## The mean nearest-neighbour distance of Si8Ge7C (F-43m) as a function of biaxial strain in the (001) plane

We searched for the biaxial strain in the (001) plane that brings the mean nearest-neighbour distance of Si8Ge7C (F-43m) to 2.2785 Å within 0.0010 Å, calculating each setting with PBEsol in GPAW. The available runs are restricted to -1, 0, +1 and +2 %, and intermediate settings were not computed.

We started at +1 %, which gives 2.2700 Å. The value so far is too low, and since stretching a crystal usually moves its atoms apart, the next run moved to +2 %, which gave 2.2778 Å. That is close enough to the target, 2.2785 Å, and the search stops here after two runs.